Using MACE-MPA-0 in MACE, we calculate the volume per atom of VAl3 (I4/mmm) at several values of the strain along [110] under uniaxial stress until it reaches 14.047 Å³, within 0.010 Å³. Here the available settings are -2.4, -1.6, -0.8 and 0 %, and results exist for no others.

The first run, at 0 %, gives 14.228 Å³. The result up to now is too high. It is known that stretching a crystal usually gives it more volume, so the setting should be changed in that sense, and we therefore try -0.8 %, obtaining 14.138 Å³. A straight line through the last two runs reaches the target at about -1.61 %. The nearest available setting is -1.6 %, which gives 14.046 Å³. With this result inside the tolerance, the search is finished.